The task is set for YMnCo (Imma). At which biaxial strain in the (001) plane does its maximum atomic spin moment come to 2.224 μB, within 0.010 μB? Calculations with PBEsol in the unnamed code are used to answer this. No settings other than -2, -1, 0, +1 and +2 % can be used for the runs.

At 0 %, a first value of 2.165 μB is obtained.

The value is too low. Which way to go cannot be told from one run. A second run at −2 % gives 2.034 μB.

The last two runs are joined by a straight line. It meets the target at about +0.9 %. At +1 %, the nearest setting, 2.221 μB is found.

The result is close enough to 2.224 μB, and the search is complete.